## Biaxial strain in the plane normal to [001] as a route to a target minimum direct gap in BaTiO3 (P4mm)

For BaTiO3 (P4mm), we seek the biaxial strain in the plane normal to [001] at which the minimum direct gap comes to 2.34 eV within 0.01 eV, using PBEsol calculations in the unnamed code. Calculations are available only at -2.04, -1.4, -1.04 and 0 %, so the answer must be chosen from these settings.

In the first run, at 0 %, the value obtained is 2.22 eV. A value below the target at the extreme first setting leaves only the settings on one side. Of these, -1.04 % comes next and yields 2.34 eV. The target of 2.34 eV is thereby reached within the tolerance, after two runs in total.